Finding the share of Cl replaced by I at which LiCl (rock salt) reaches a target volume per atom

The aim here is to find the share of Cl replaced by I at which the volume per atom of LiCl (rock salt) equals 27.30 Å³ to within 0.50 Å³. The calculations use SevenNet-0 as implemented in SevenNet. Calculations are available only at 0, 12.5, 50, 87.5 and 100 %.

The initial run is made at 12.5 % and gives 18.12 Å³. A value below the target after one run leaves the direction open, so the next run is placed at 0 %. The result is 16.94 Å³. Reversing the direction of the last step, the next run at 87.5 % gives 26.15 Å³. From a linear estimate through the last two points, the target lies at about 98 %. The next run therefore uses 100 % and gives 27.33 Å³. With this result inside the tolerance, the search is complete.